Which of 13 crystals that contain tungsten has a density of 11.919 g/cm³, within 0.300 g/cm³? To answer this, the density of one candidate after another is calculated with PBE in VASP 6.6.1.

For all candidates, the mean atomic mass is known in advance, as shown below.

| candidate | structure | mean atomic mass (u) |
|---|---|---|
| Ti2WN3 | I4/mmm | 53.60 |
| HfWC2 | P4/mmm | 96.59 |
| Nb2W2C3 | I4/mmm | 84.22 |
| TiWO4 | C2/m | 49.28 |
| HfTaWC3 | C2/c | 96.55 |
| TiRu2W | Pmma | 108.46 |
| ReW3 | Pm-3n | 184.43 |
| Ru3WO8 | Cmmm | 51.25 |
| NbWMo2 | Cmm2 | 117.16 |
| TaWMo2P4 | Cm | 85.07 |
| Al5W3 | P4/mmm | 85.80 |
| HfWC2 | Imma | 96.59 |
| NbW2C3 | P-3m1 | 82.77 |

Previous work on crystals that contain tungsten indicates that a higher mean atomic mass usually accompanies a higher density. This relation helps decide which candidate to try next. For ReW3, the first candidate, the result is 19.343 g/cm³. The value is above the target. The next candidate therefore has a lower mean atomic mass: TiRu2W, at 108.46 u, gives 12.167 g/cm³. This crystal meets the requirement, and the search is complete after two runs.